### Search over strain along [001] under uniaxial stress for a target volume per atom in ZrHfTa3NbC6 (Cm)

The following runs, performed with PBEsol in GPAW, seek the strain along [001] under uniaxial stress that brings the volume per atom of ZrHfTa3NbC6 (Cm) to 11.560 Å³, with a tolerance of 0.007 Å³. Calculations are available only at the following settings: 0, +0.75, +1.5 and +2.25 %.

At +1.5 %, the initial calculation yields 11.518 Å³. So far the result is too low. It is known that stretching a crystal usually gives it more volume. The search therefore moves to +2.25 %, which yields 11.565 Å³. This is close enough to the target of 11.560 Å³ to satisfy the tolerance. The search therefore ends, having required two runs.